Finding the pressure at which SiGe2 (C2/m) reaches a target lattice parameter b

Goal: find the pressure that gives SiGe2 (C2/m) a lattice parameter b of 4.066 Å, to within 0.006 Å. Method: GFN1-xTB in tblite 0.8.0. Only 0, 2, 4 and 8 GPa can be used as settings.

First run: 4 GPa. Result: 4.001 Å. The current result is too low. We know that pressure usually shortens the lattice parameters. So we move to 2 GPa. The result there is 4.029 Å. The last two runs define a straight line. It meets the target at roughly −0.6 GPa. At 0 GPa, the nearest setting, we get 4.062 Å. This is within the tolerance. The search ends after three runs.

Below are all the runs from above. They appear in the order in which they were made.

| pressure (GPa) | b (Å) |
|---|---|
| 4 | 4.001 |
| 2 | 4.029 |
| 0 | 4.062 |